# Screening crystals of space group R-3m for a specified band gap

To find a crystal with a band gap of 3.3 eV, within 0.3 eV, among 14 crystals of space group R-3m, the candidates are calculated successively with PBE+D4 in VASP 6.6.1. The table below lists the mean nearest-neighbour distance of each candidate, taken from earlier calculations.

```
candidate  mean nearest-neighbour distance (Å)
In2Se3                                   2.721
Sb                                       2.935
Sb2Te3                                   3.035
MgI2                                     2.913
Bi2Te3                                   3.104
NaHF2                                    1.442
Sb2Se3                                   2.835
Mg3ZnO4                                  2.111
LiAlO2                                   1.963
Sr2HN                                    2.638
CuCl2                                    2.421
AgHF2                                    1.481
As2Se3                                   2.658
NaInO2                                   2.280
```

In earlier results for crystals of space group R-3m, the mean nearest-neighbour distance and the band gap mostly move in opposite directions, those with a larger mean nearest-neighbour distance having a smaller band gap. This serves as a guide to the choice. Sr2HN is calculated first and gives 1.8 eV. The result lies below the target. A candidate with a smaller mean nearest-neighbour distance is therefore selected, namely NaInO2, at 2.280 Å, and its calculation yields 2.0 eV. To raise the result, the search moves to a smaller mean nearest-neighbour distance, selecting LiAlO2 (1.963 Å). The value obtained is 6.4 eV. A linear estimate from the last two results suggests a mean nearest-neighbour distance of roughly 2.186 Å. Among the candidates left, Mg3ZnO4 (2.111 Å) is nearest, and its calculation yields 3.3 eV. This identifies the crystal sought, and the search concludes after four runs.